We look for the pressure at which CoSe (NiAs type) has a maximum zone-centre phonon frequency without LO shift of 277.16 cm⁻¹, within 1.00 cm⁻¹, and run PBEsol calculations in VASP 6.6.1 to find it. We pick the answer from 0, 1.5, 3 and 6 GPa, because those are the only settings we can run.

Starting at 0 GPa, we obtain 254.09 cm⁻¹. Our first run sits at an extreme setting, and its value comes out too low. Only settings on one side remain, so we try 1.5 GPa next, which gives 260.00 cm⁻¹. The linear estimate from the last two runs points to about 5.9 GPa, so we run the nearest setting, 6 GPa, and get 276.82 cm⁻¹. The result falls within the tolerance, and we stop after three runs.